For LaSi (Cmcm), the question was which share of La replaced by Zr would bring the lattice parameter a to 4.37 Å, within 0.02 Å. Runs with PET-OMAD-S in UPET were made to settle it. The available settings were 0, 6.25, 12.5 and 25 %, and no calculations were made between or beyond them.

At 0 %, the first calculation gave 4.58 Å. With the first run at the end of the available range and its result too high, every remaining candidate lay on one side. We took 6.25 % next and obtained 4.48 Å.

From the last two runs, a linear estimate put the target at about 13.1 %. The nearest setting we could use was 12.5 %. It gave 4.38 Å. This fell within the tolerance, so the search was complete after three runs.